Which strain along [0001] under uniaxial stress gives LiVO2 (R-3m) the wanted minimum optical phonon frequency

The question was at which strain along [0001] under uniaxial stress the minimum optical phonon frequency of LiVO2 (R-3m) reached 289 cm⁻¹, within 2 cm⁻¹. We answered it with PET-OMAD-S calculations in UPET. Runs were possible only at -3, -2, -1 and 0 %.

A first run at −3 % came out at 314 cm⁻¹. The first run sat at the edge of the available settings, and its value came out too high. That left one side to search. −1 % came next and gave 289 cm⁻¹. That fell within the tolerance. No further run was needed.